Search over biaxial strain in the (0001) plane for a target volume per atom in Hf2Ti2C3N (R-3m)

The question for this part of the work was at what biaxial strain in the (0001) plane the volume per atom of Hf2Ti2C3N (R-3m) comes to 11.14 Å³, within 0.03 Å³. We answered it with PBEsol calculations in VASP 6.6.1. The calculations could only be carried out at -1, 0, +1 and +2 %, so the answer has to be read from these settings.

We began at 0 % and obtained 10.90 Å³.

Since stretching a crystal usually gives it more volume, and the value found so far was too low, the search shifted to +1 %, where the result was 11.07 Å³.

The value moved toward the target but did not reach it, so we pushed on to +2 % and obtained 11.23 Å³.

The settings +1 % and +2 % are neighbours, and the target of 11.14 Å³ lies between their results, yet both miss it by more than the tolerance allows. The closest result came from +1 %, at 11.07 Å³, and a linear interpolation suggests the target would be reached at about +1.4 %.